**A search over the strain along [11-20] under uniaxial stress for a given band gap of NaBiS2 (R-3m)**

For NaBiS2 (R-3m), the question was which strain along [11-20] under uniaxial stress would bring the band gap to 1.26 eV, within 0.01 eV. Runs with PBE in the unnamed plane-wave code were made to settle it. Runs could be carried out only at 0, +1, +2 and +3 %, so the search was restricted to these settings.

A first run was made at 0 %. It gave 1.45 eV.

With the first run at the end of the available range and its result too high, every remaining candidate lay on one side. We took +2 % next and obtained 1.32 eV.

Treating the last two results as lying on a straight line gave an estimate of about +2.9 %, so the next run was made at +3 %, yielding 1.26 eV.

This fell within the tolerance, so the search was complete after three runs.